Which of 12 crystals that contain lithium has a band gap of 0.860 eV, within 0.200 eV? The band gap is calculated with LDA in SIESTA 5.4.2, one candidate at a time. Values of the formation energy, taken from earlier calculations, are listed for all candidates.

```
candidate           formation energy (eV/atom)
NaLi5As2 (P3m1)                          -0.71
Li4Cr3NiO8 (R-3m)                        -2.19
LiAlCo4Se8 (F-43m)                       -0.42
LiAlNCl (R3m)                            -1.72
LiSnPb (P6_3/mmc)                        -0.15
LiGa2Co (Heusler)                        -0.36
Li3PS4 (I-42m)                           -1.05
Na2Li2TeSe (R3m)                         -1.07
CaLi6Cl8 (Fm-3m)                         -2.25
NaLiBr2 (P4/mmm)                         -1.86
LiBiSCl2 (Cmcm)                          -1.36
LiS (P6_3/mmc)                           -1.12
```

Earlier results for crystals that contain lithium show that a higher formation energy mostly goes with a smaller band gap. This guides the choice of candidates.

1. The search starts with LiSnPb, which gives 0.000 eV.
2. The value lies below the target, so LiAlCo4Se8 is chosen for its lower formation energy, -0.42 eV/atom. It yields 0.171 eV.
3. Drawing a straight line through the two most recent results points to a formation energy of roughly -1.51 eV/atom. Among the candidates left, LiBiSCl2 lies closest, at -1.36 eV/atom, and its calculation returned 2.301 eV.
4. The last two results, joined by a straight line, suggest a formation energy of about -0.72 eV/atom. The nearest candidate still available is NaLi5As2 at -0.71 eV/atom. It gives 0.762 eV.

That is close enough to the target, and this crystal is the one looked for.